# Finding a target minimum direct gap among crystals of three elements

Which of 10 crystals of three elements has a minimum direct gap of 1.034 eV, within 0.100 eV? We calculate the minimum direct gap with r2SCAN in VASP, one candidate at a time. We use crystal structures that PBEsol relaxed beforehand. The known mean atomic mass of all candidates appears in the following table.

```
candidate  structure  mean atomic mass (u)
AlBP2            R3m                 24.93
Mg4Ta2Se9      P-3c1                 77.99
ScTaO4        Cmc2_1                 48.32
ZnHg2Te3       I-4m2                141.56
NaInO2          R-3m                 42.45
AlB2N3            Cm                 15.10
Ge5Te4S           Cm                 90.56
Zn5Se2S3         R3m                 58.10
Bi2Se2O       P4/nmm                118.38
Bi4Te3S3          Cm                131.49
```

To choose among the candidates, the search uses what earlier results show for crystals of three elements, namely that a higher mean atomic mass mostly comes with a smaller minimum direct gap. Starting with AlB2N3, we find a minimum direct gap of 5.333 eV. Too high, so we pick a crystal with a higher mean atomic mass, namely Bi4Te3S3 at 131.49 u. It yields 0.666 eV. From a straight line through the last two results, the target corresponds to a mean atomic mass of about 122.31 u. Of the crystals left, Bi2Se2O (118.38 u) fits best and returns 1.007 eV. This crystal is therefore the one the search looks for.